A search among crystals of four elements for a chosen maximum zone-centre phonon frequency without LO shift

Among 12 crystals of four elements, which one has a maximum zone-centre phonon frequency without LO shift of 847.8 cm⁻¹ to within 20.0 cm⁻¹? We calculate the maximum zone-centre phonon frequency without LO shift with MACE-MPA-0 in MACE 0.3.16, taking one candidate at a time.

The following table gives the mean nearest-neighbour distance for each candidate. All values come from earlier calculations.

```
candidate,structure,mean nearest-neighbour distance (Å)
Li2NbCuO4,P-6m2,1.99
ZrHfGe2O8,Pmmm,1.98
ZnCdCu2O4,Pm,2.00
SrCaZr2O6,Pmm2,2.15
Ni3PdSiGe,P2_1/m,2.36
La2FeSnS6,Fm-3m,2.53
KLaTi2O6,Fm-3m,2.12
HfNbSi2O8,I-4m2,1.72
Fe5Ni4AgPt2,Pmm2,2.61
Cs2Zn3N2O,P6/mmm,2.44
NbPb2SbO6,Pmm2,2.06
CoNi2IrGe4,Pm,2.39
```

We know from earlier results that, within crystals of four elements, a larger mean nearest-neighbour distance usually comes with a lower maximum zone-centre phonon frequency without LO shift, and we let this guide the choice.

We begin with SrCaZr2O6, whose maximum zone-centre phonon frequency without LO shift comes out at 752.1 cm⁻¹. Too low. Following the rule of thumb, we move to a smaller mean nearest-neighbour distance and calculate NbPb2SbO6 (2.06 Å), which gives 793.8 cm⁻¹. The linear estimate from the last two results is a mean nearest-neighbour distance of about 1.94 Å. Among the remaining crystals, ZrHfGe2O8, with 1.98 Å, is nearest, and its value is 842.8 cm⁻¹. Since the result falls within the tolerance, the search ends with this crystal.